# Searching among crystals that contain iron for a target maximum atomic spin moment

Among 11 crystals that contain iron, a crystal is sought with a maximum atomic spin moment of 4.05 μB, within a tolerance of 0.03 μB. The maximum atomic spin moment of each candidate is calculated in turn with HSE06, using the unnamed code.

Previous calculations supply the following values of the mean nearest-neighbour distance for the candidates.

| candidate | structure | mean nearest-neighbour distance (Å) |
|---|---|---|
| BiFeO3 | R3c | 2.00 |
| CaYFe2O5 | P4/mmm | 2.09 |
| FeNiPt2 | P4/mmm | 2.67 |
| Fe2PtSi | F-43m | 2.56 |
| GaFe2Pt | F-43m | 2.60 |
| Fe2Ni4Pt3 | C2/m | 2.56 |
| Fe2RuSn | F-43m | 2.66 |
| FeCo | CsCl type | 2.48 |
| InFe2Pb | Imm2 | 2.75 |
| Fe2PtSn | F-43m | 2.70 |
| Fe2IrSn | F-43m | 2.68 |

For crystals that contain iron, earlier results suggest that a larger mean nearest-neighbour distance usually accompanies a smaller maximum atomic spin moment, and the candidates are chosen with this in mind. The first candidate is Fe2PtSn, for which the maximum atomic spin moment comes out as 3.36 μB. Being too low, this value points to a crystal with a smaller mean nearest-neighbour distance. CaYFe2O5, with 2.09 Å, is calculated next and gives 3.92 μB. To raise the result, the search moves to a smaller mean nearest-neighbour distance, selecting BiFeO3 (2.00 Å). The value obtained is 4.06 μB. This crystal is therefore the one sought, and the search ends.